We seek the biaxial strain in the (0001) plane at which Si5GeC6 (P3m1) has a band gap of 1.49 eV, to within 0.05 eV, and determine it with PBEsol calculations in PySCF. A word on the structures: they were relaxed with PBE before the calculations reported here. We are restricted to the settings -4.5, -3, -1.5 and 0 %, since these are the only ones for which calculations can be run.

Starting at -1.5 %, we find 1.78 eV. The value is too high. Since one run alone does not show which way to go, we make a second at 0 %, which gives 1.89 eV. A linear estimate from the last two runs places the target near -5.5 %. We take the nearest available setting, -4.5 %, and obtain 1.34 eV. A straight line through the last two points meets the target at about -3.3 %. The nearest available setting, -3 %, yields 1.59 eV. The available settings do not allow the target of 1.49 eV to be met within the tolerance. The two neighbouring settings -4.5 % and -3 % bracket it, and -3 % comes nearer, with 1.59 eV. A straight line between their results meets the target at about -3.6 %.